# Candidates for a target ionisation energy among films with (11-20) faces

Among 11 films with (11-20) faces, a crystal with an ionisation energy of 6.695 eV ± 0.100 eV is sought. Candidates are calculated one by one with HSE06@PBE in GPAW 26.7.0. Structures: relaxed with PBE prior to the calculations reported here.

The candidates and their band gap, taken from earlier calculations:

| candidate | crystal structure | film | band gap (eV) |
|---|---|---|---|
| ZnCdTe2(11-20) | R3m | 6.8 Å | 2.25 |
| Al2O3(11-20) | R3m | 9.1 Å | 4.98 |
| La2WO6(11-20) | R-3 | 9.6 Å | 4.79 |
| CaBe2CS(11-20) | P3m1 | 6.9 Å | 2.68 |
| Ga2AsP(11-20) | P3m1 | 7.9 Å | 2.18 |
| SrCaBr4(11-20) | R-3m | 5.2 Å | 5.00 |
| AlN(11-20) | wurtzite | 9.4 Å | 4.23 |
| BaSr2MgO4(11-20) | – | 8 Å, Mg at the surface | 3.04 |
| MgCd2Te3(11-20) | P3m1 | 4.7 Å | 2.88 |
| MgZnCdO3(11-20) | P3m1 | 10.1 Å | 2.47 |
| HgAs2O6(11-20) | P-31m | 5.0 Å | 4.27 |

In earlier results for films with (11-20) faces, band gap and ionisation energy mostly rise together, with a larger band gap corresponding to a higher ionisation energy. Candidates are chosen accordingly.

The first candidate is BaSr2MgO4(11-20). Its ionisation energy comes out as 4.970 eV. Since the result falls short of the target, the search turns to La2WO6(11-20), whose band gap is larger, at 4.79 eV. Its result is 6.992 eV. Linear estimate from the last two points: target at a band gap of about 4.53 eV. Closest remaining candidate: HgAs2O6(11-20), at 4.27 eV. Result: 8.656 eV. The result for HgAs2O6(11-20) moved away from the target, against the rule of thumb. The band gap is therefore not all that counts. The search continues. Since the result exceeds the target, the search turns to AlN(11-20), whose band gap is smaller, at 4.23 eV. Its result is 6.756 eV. This is within the tolerance of the target, so this crystal is the one sought.